## Screening of crystals that contain strontium for a given longitudinal speed of sound

From a set of 15 crystals that contain strontium, a crystal with a longitudinal speed of sound of 5.31 km/s, within 0.10 km/s, is to be found. For this, PET-MAD-S 1.6 calculations in UPET 0.3.1 are carried out on one candidate after another.

The candidates are listed below together with their mean atomic mass, which is known in advance.

| candidate | structure | mean atomic mass (u) |
|---|---|---|
| BaSrCu2S2F2 | P4mm | 57 |
| SrSnSe2 | Imma | 91 |
| SrHgN | P4_2/mmc | 101 |
| BaSrBi | I4/mmm | 145 |
| SrCa3Zn2P4 | Amm2 | 46 |
| BaSr3Si8 | R32 | 52 |
| CsSr2AsI2 | P-6m2 | 106 |
| Sr2Ag2BiAs | P-6m2 | 112 |
| Cs2SrPbF6 | Fm-3m | 67 |
| KSr2AsCl2 | P-6m2 | 60 |
| SrSi2 | P4_332 | 48 |
| BaSrF4 | P4/mmm | 50 |
| Sr2HgPt | R3m | 143 |
| SrMg2Al | P4/mmm | 41 |
| SrCaH4 | Pmc2_1 | 22 |

Among crystals that contain strontium, earlier results indicate that a higher mean atomic mass mostly goes with a lower longitudinal speed of sound. The search uses this as a guide.

Beginning with BaSrBi, the calculation yields a longitudinal speed of sound of 2.89 km/s. To bring the result up, a candidate with a lower mean atomic mass is needed. The next calculation is for SrSi2, with a mean atomic mass of 48 u, and gives 5.25 km/s. This lies within the tolerance, and the crystal is accordingly the one being looked for.